## Setting pressure to reach a chosen lattice parameter a in YAlO3 (R-3)

The lattice parameter a of YAlO3 (R-3) is to be brought to 5.160 Å, within 0.003 Å, by adjusting the pressure. All runs use AM05 in SIESTA 5.4.2. The admissible settings are limited to 0, 2, 4 and 8 GPa.

The first run, at 0 GPa, gives 5.223 Å. At this stage the result is too high. It is known that pressure usually shortens the lattice parameters. The search therefore moves to 2 GPa, where the value is 5.205 Å. On a linear estimate from the last two runs, about 7.0 GPa is required. The run at 8 GPa, closest to this, gives 5.159 Å. With this result inside the tolerance, the search stops.